### Finding the strain along [010] under uniaxial stress that gives Ga3InN4 (Pm) the wanted band gap

The goal is a band gap of 1.32 eV for Ga3InN4 (Pm), within 0.01 eV. We change the strain along [010] under uniaxial stress and calculate the band gap with SCAN, using VASP 6.6.1. You can run the calculation at -2, -1, 0, +1 and +2 %, but at no other setting.

First we calculate at 0 %. This gives 1.27 eV.

This falls short of the target. One point is not enough to choose a direction. At −1 % we get 1.24 eV.

We draw a straight line through the last two results. It meets the target at about +1.7 %. We run at +2 %, the closest setting we have, and get 1.32 eV.

The result is within the tolerance. The search is done.